The aim is to find which of 14 sheets that contain sulfur has an ionisation energy of 6.83 eV, within 0.06 eV, calculating one candidate at a time with PBE0@PBE in GPAW 26.7.0. These results rest on structures relaxed earlier with PBE+D3(BJ). From earlier calculations, band gap is already known for each candidate:

| candidate | form | band gap (eV) |
|---|---|---|
| HfS2 | 2 layers | 2.71 |
| Bi4Te2Se3S | 2 layers | 1.20 |
| WS2 | 2 layers | 2.55 |
| GeSnS4 | single layer | 2.46 |
| ZrHfS4 | 3 layers | 2.60 |
| HfS3 | 2 layers | 2.70 |
| Sn3Se2S4 | single layer | 2.36 |
| Mo2Se3S | 2 layers | 2.22 |
| Sb2S3 | 2 layers | 2.42 |
| ZrHfSeS3 | single layer | 2.39 |
| MoS2 | 3 layers | 2.17 |
| PtSnSe2S2 | 2 layers | 2.19 |
| WMoS4 | 3 layers | 2.21 |
| In3Se2S | single layer | 3.07 |

Among sheets that contain sulfur, a larger band gap has mostly gone with a higher ionisation energy in earlier results, and the choice here follows this.

The search begins with WMoS4, which gives 5.79 eV. Since the result is too low, HfS2 is chosen next for its larger band gap of 2.71 eV, and it gives 7.22 eV. Joining the last two results by a straight line gives a band gap of about 2.57 eV. WS2, with 2.55 eV, is nearest among those left and yields 5.86 eV. Next, HfS3 is chosen, since its band gap of 2.70 eV lies nearest to the 2.66 eV given by a straight line through the last two results. It gives 6.82 eV. Being within the tolerance, this crystal concludes the search.